# Finding the strain along [100] under uniaxial stress at which HfO2 (P2_1/c) reaches a given volume per atom

For HfO2 (P2_1/c), the strain along [100] under uniaxial stress is sought at which the volume per atom comes to 11.781 Å³ within 0.020 Å³. The runs use SevenNet-l3i5 in SevenNet 0.13.0. Calculations are available only at the following settings: -3, -1.5, 0, +1.5 and +3 %.

At 0 %, the first run yields 11.689 Å³. The value so far is too low. Since stretching a crystal usually gives it more volume, the next run uses +3 %, which gives 11.847 Å³.

A straight line through the last two runs reaches the target at about +1.7 %. The nearest available setting, +1.5 %, gives 11.770 Å³. With this value inside the tolerance, the search is complete after three runs.